Which of the 15 crystals that contain gallium has a band gap of 0.979 eV, to within 0.100 eV? Calculations with LDA in VASP 6.6.1 answer this, taking one candidate at a time. Crystal structures were relaxed beforehand with PBE. Known mean atomic mass of the candidates:

```
candidate            mean atomic mass (u)
Ga2AsN (R3m)                           57
BaCaAl4Ga4 (Cmmm)                      56
Al3Ga2BN6 (Cm)                         26
AlGa3In2N6 (C2/m)                      46
Al3Ga4InO12 (R3)                       33
CaAl2GaAs (P3m1)                       48
Zn6Al3GaO12 (Cm)                       33
YGa9In2N12 (P1)                        46
Ga2Sb3AsP4 (R3m)                       70
HfTaGa4 (Pmmm)                        106
Al3GaIn2P6 (P3m1)                      47
AlGa5As6 (R3)                          69
Ga2FeNi5N2 (I4/mmm)                    52
GaIn2SbAs2 (P3m1)                      95
AlGa5P6 (R3)                           47
```

The choice is guided by earlier results for crystals that contain gallium, in which a higher mean atomic mass was mostly accompanied by a smaller band gap.

Calculation begins with YGa9In2N12, which gives 1.176 eV.

The value is above the target, which calls for a higher mean atomic mass. CaAl2GaAs, at 48 u, gives 0.000 eV.

Too low. Next: Al3GaIn2P6, with a lower mean atomic mass (47 u). Result: 0.969 eV.

With this result the crystal matches the target of 0.979 eV within the tolerance, and the search stops.